Problem: find the strain along [11-20] under uniaxial stress for which the transverse strain of Te (P3_121) is 0.52 %, within 0.05 %. Method: calculations with PBE+D3(BJ), carried out in VASP 6.6.1. Only the settings -2, -1, +1 and +2 % are available for the runs, so the answer has to be one of these.

We start at +2 %. The result is -0.53 %.

The value so far is too low. Since a crystal that is stretched in one direction usually shrinks across it, the next setting to try is +1 %, which gives -0.26 %.

From a straight line through the two latest points, the target should be near -1.9 %. At -2 %, the nearest possible setting, we get 0.55 %.

The result at -2 %, 0.55 %, lies close enough to 0.52 %. The search ends here.